# Search of crystals that contain yttrium for a given band gap

Search across 10 crystals that contain yttrium. Target band gap: 3.249 eV ± 0.300 eV. Each candidate is run with rSCAN in GPAW. For each candidate, mean nearest-neighbour distance is already known from earlier calculations:

```
candidate         structure  mean nearest-neighbour distance (Å)
YN                rock salt                                 2.44
YIn3             Cu3Au type                                 3.26
YInSi2O7                 C2                                 1.73
YGaO3      cubic perovskite                                 2.07
YZn5                 P6/mmm                                 2.64
YAlN2                P4/mmm                                 2.28
LuYF6                 Fm-3m                                 2.14
YB2                  P6/mmm                                 2.17
YF3               ReO3 type                                 2.17
CsYNi4As4              C2/m                                 2.48
```

For crystals that contain yttrium, a larger mean nearest-neighbour distance has mostly gone with a smaller band gap in earlier results. That trend steers the selection.

Starting with YN, the band gap comes out as 0.575 eV. Result too low. Next candidate YGaO3, mean nearest-neighbour distance 2.07 Å, smaller than before. Result 3.237 eV. Match found after two runs: this is the crystal that was sought.